Screening of crystals that contain caesium for a target value of transverse speed of sound

A crystal with a transverse speed of sound of 0.9 km/s, within a tolerance of 0.1 km/s, is sought among 12 crystals that contain caesium. Calculations are performed one crystal at a time, with PBEsol in VASP.

The mean atomic mass is known for all candidates, as shown in the table.

```
candidate            structure  mean atomic mass (u)
CsKAg4IBrCl4                Pm                  79.3
CsMoF3        cubic perovskite                  57.2
Cs2SnBrCl5                I4mm                  71.3
Cs2CdPbCl6               Fm-3m                  79.8
CsAu3Se2                 P-3m1                 147.0
Cs2MnCl6                 Fm-3m                  59.3
CsAlF4                   I-4m2                  39.3
CsKMgSe2                 P-4m2                  70.9
CsSnF3        cubic perovskite                  61.7
CsMgF3        cubic perovskite                  42.8
CsSnAs                  P6_3mc                 108.8
Cs4I3Br                  Im-3m                 124.0
```

Earlier results for crystals that contain caesium show that those with a higher mean atomic mass mostly have a lower transverse speed of sound. This is used to guide the choice of candidates.

A first calculation for Cs4I3Br gave a transverse speed of sound of 1.3 km/s. To bring the value down, the search moved to a higher mean atomic mass: CsAu3Se2, with 147.0 u, gave 0.9 km/s. This crystal reproduces 0.9 km/s within the tolerance and is therefore the one that was looked for.